Calculations with PBEsol in VASP are used, one candidate at a time, to find which of 13 films with (100) faces has an electron affinity of 4.534 eV to within 0.090 eV.

Listed in the following table is the band gap of each candidate, as obtained in earlier calculations.

| candidate | crystal structure | film | band gap (eV) |
|---|---|---|---|
| Ga3As2N(100) | Imm2 | 5.6 Å | 0.6 |
| Zn5Se4S(100) | I-4m2 | 4.0 Å | 2.4 |
| CdSeO4(100) | Pmn2_1 | 13.1 Å | 2.0 |
| GaInN2(100) | Pmn2_1 | 8.4 Å | 0.8 |
| Zn3TeSeS(100) | Imm2 | 4.0 Å | 1.9 |
| ScGaO3(100) | C2/m | 12.5 Å | 3.5 |
| ZrHfO4(100) | Pmmn | 7.2 Å | 3.5 |
| Al2BAsP2(100) | Imm2 | 5.5 Å | 0.2 |
| In3AsP2(100) | I-4m2 | 6.3 Å | 0.4 |
| HfSiO4(100) | P4/nbm | 10.1 Å | 3.9 |
| AlGaO3(100) | C2/m | 17.7 Å | 3.2 |
| TiO2(100) | C2/m | 11.6 Å | 1.7 |
| Sc2Al2InN5(100) | C2/m | 13.2 Å | 0.4 |

As earlier results for films with (100) faces show, those with a larger band gap tend to have a smaller electron affinity, which serves as a guide in choosing candidates.

With In3AsP2(100) as the first candidate, the result is 4.643 eV. The result is too high, so the next candidate should have a larger band gap: Ga3As2N(100), at 0.6 eV, which gives 4.581 eV. With this result inside the tolerance, the search among crystals ends after two runs.